This search goes through 17 crystals of space group P-4m2 to find one with a maximum atomic spin moment of 3.6 μB within 0.1 μB. The calculations use PBE in VASP, one crystal at a time.

Previous calculations have established the mean nearest-neighbour distance of each candidate. These values are collected here.

| candidate | mean nearest-neighbour distance (Å) |
|---|---|
| Mn2Ni3Cu3 | 2.56 |
| CdCo3O4 | 1.99 |
| CdFeTe2 | 2.68 |
| Ta2MoSiO8 | 1.98 |
| La2MnFeSn2 | 2.90 |
| RbVCuN2 | 2.19 |
| Mn3IrN | 2.08 |
| VFeNi3Pt3 | 2.61 |
| LaGdPt2Bi2 | 2.97 |
| Mn3IrP | 2.34 |
| HfCoNi | 2.56 |
| Li2VS2 | 2.43 |
| Li2CrCoP2 | 2.39 |
| MgMnTe2 | 2.75 |
| Mn2Co3Pt3 | 2.60 |
| Fe2Ni3Pt3 | 2.61 |
| Fe2CuAuP2 | 2.31 |

The choice of candidates is guided by earlier results for crystals of space group P-4m2, in which a larger mean nearest-neighbour distance mostly came with a larger maximum atomic spin moment.

1. The first candidate is Fe2CuAuP2, and its maximum atomic spin moment comes out as 1.7 μB.
2. To bring the value up, we go to a larger mean nearest-neighbour distance. The candidate CdFeTe2, at 2.68 Å, gives 3.0 μB.
3. Following a straight line through the last two results, the target should lie near a mean nearest-neighbour distance of 2.85 Å. The closest remaining candidate, La2MnFeSn2 at 2.90 Å, gives 3.5 μB.

It matches the target of 3.6 μB within the tolerance, and the search stops after three runs.